Screening films that contain selenium by electron affinity

Using HSE06 in VASP 6.6.1, we go through 11 films that contain selenium one at a time, looking for an electron affinity of 4.55 eV within 0.05 eV. Before these calculations, the crystal structures were relaxed with a different method, PBEsol.

Here is the band gap for each candidate, taken from earlier calculations.

```
candidate        crystal structure                     film  band gap (eV)
V2SeO4(010)                      –  12 Å, Se at the surface           1.57
GePbSeS(100)                Pmn2_1                    6.1 Å           0.82
ScInSeS(11-20)                   –   7 Å, Se at the surface           1.75
Sb4Te5Se(010)                 C2/m                    8.5 Å           1.09
Ru2Te3Se(010)                    –  13 Å, Se at the surface           0.80
Pb3SeS2(001)                  Immm                   12.7 Å           1.50
Mg2SeS(010)                   Pmmn                    5.3 Å           3.39
Sb4Te3Se3(010)                C2/m                    8.3 Å           1.35
Cd4TeSe3(10-10)                  –  15 Å, Te at the surface           1.45
Sn2PbSe3(11-20)              P-3m1                    4.2 Å           1.76
Pb6SeS5(10-10)               P-3m1                   10.9 Å           1.28
```

Earlier results for films that contain selenium show that those with a larger band gap mostly have a smaller electron affinity. We use this to guide the choice. Starting with Pb3SeS2(001), we get 3.32 eV. Too low, so we move to a smaller band gap and try GePbSeS(100) (0.82 eV), which gives 3.81 eV. That is too low, so next we take a crystal with a smaller band gap: Ru2Te3Se(010), whose band gap is 0.80 eV. It gives 4.52 eV. This crystal meets the target, and we stop after three runs.